For Al2CdTe2Se2 (C2), the biaxial strain in the (001) plane is changed until the in-plane stress comes to 0.902 GPa, within 0.200 GPa. Method: PBEsol. Program: GPAW 26.7.0. Runs are available only at -3, -1.5, +1.5 and +3 %.

Run 1 at +3 % gives 1.974 GPa. Current value: too high. It is known that more stretching needs more tensile stress. That points to -1.5 %, which gives -1.102 GPa. A straight line through the last two runs reaches the target at about +1.4 %. The nearest setting available is +1.5 %. It gives 1.029 GPa. This is within the tolerance. The search ends.